At which strain along [001] under uniaxial stress does Ge4TeSe2S (Pm) have a band gap of 0.486 eV, within 0.007 eV? This is determined with rev-vdW-DF2 calculations in VASP. Only the following settings are available for runs: 0, +1.5, +3 and +4.5 %.

A first calculation at 0 % yields 0.631 eV. The first run already used a setting at the end of the range, and its value came out too high. That leaves only the settings on one side of it, so the next run uses +3 %. It gives 0.505 eV. The last step went the right way but not far enough. The next run, at +4.5 %, gives 0.472 eV. Look at +3 % and +4.5 %. No other setting lies between them. The target of 0.486 eV falls between their results. But both results miss the tolerance. So the search ends with +4.5 % as the closest, at 0.472 eV. Drawing a straight line between the two results gives about +3.9 %.

The following table summarizes each run in the sequence in which it was carried out.

| strain (%) | band gap (eV) |
|---|---|
| 0 | 0.631 |
| 3 | 0.505 |
| 4.5 | 0.472 |